## Setting biaxial strain in the (11-20) plane to obtain a target mean nearest-neighbour distance for AlSb (wurtzite)

The aim was to find the biaxial strain in the (11-20) plane at which the mean nearest-neighbour distance of AlSb (wurtzite) reached 2.6678 Å, within 0.0007 Å. Calculations with r2SCAN+D4 in VASP were used to answer this. Calculations could be carried out only at -1, -0.5, 0, +0.5 and +1 %.

A first calculation was made at 0 %. The result was 2.6656 Å.

The run left the value too low. As stretching a crystal usually moves its atoms apart, the setting was moved to +0.5 %, and the result was 2.6692 Å. Between the neighbouring settings 0 % and +0.5 % the result crossed the target of 2.6678 Å, but neither setting gave a value within the tolerance, so no setting was found. The closest was +0.5 % at 2.6692 Å. On a straight line between the two results, the target was reached at about +0.31 %.